## A search for a given surface energy among films that contain tin

We search 15 films that contain tin for a surface energy of 0.277 J/m², within 0.060 J/m², using PBE calculations in Quantum ESPRESSO, one candidate after another. Known from earlier calculations, the mean nearest-neighbour distance of each candidate is given in the following table.

```
candidate          crystal structure    film  mean nearest-neighbour distance (Å)
ZrSnO4(001)                 I4_1/amd   6.9 Å                               2.0364
SnTe(001)                  rock salt  12.8 Å                               2.9858
WSn2(0001)                    P6_222  10.0 Å                               2.7867
SnO2(100)                     rutile   9.7 Å                               2.0570
SnSiO4(110)                   C222_1  10.5 Å                               1.7015
AuPdSn2(11-20)                 P-3m1   8.4 Å                               2.7464
SnPb2S3(010)                  P2_1/m   8.4 Å                               2.7002
La2Au2SnAs(11-20)              P-6m2   9.4 Å                               2.8250
PbSnS2(110)                   Pmc2_1   8.9 Å                               2.6458
InSn2(100)                      P2_1   8.9 Å                               3.1049
MnNi2Sn(110)                 Heusler   6.4 Å                               2.5524
Ni2CuSn(001)                    Cmcm   4.3 Å                               2.5315
Mg2SiSnN4(100)                   I-4   9.5 Å                               1.8749
Ag3Sn(100)                      Pmmn   7.3 Å                               2.9776
MgSnBi2(11-20)                   R3m   7.3 Å                               2.9148
```

Among films that contain tin, earlier results show that a larger mean nearest-neighbour distance mostly goes with a lower surface energy. We use this to choose the next candidate.

As a first candidate, SnSiO4(110) gives 0.501 J/m². With the value above the target, ZrSnO4(001) is chosen for its larger mean nearest-neighbour distance of 2.0364 Å. It yields 1.799 J/m². Contrary to the rule of thumb, the result for ZrSnO4(001) lies further from the target, which shows that mean nearest-neighbour distance is not all that matters. We carry on. Since the result is too high, we pick a crystal with a larger mean nearest-neighbour distance, namely SnTe(001) (2.9858 Å), and get 0.127 J/m². A straight line through the last two results puts the target at a mean nearest-neighbour distance of about 2.9006 Å. Among the candidates left, MgSnBi2(11-20) comes nearest (2.9148 Å), and it gives 0.305 J/m². Since the result lies within the tolerance, the search is over and this crystal is the one sought.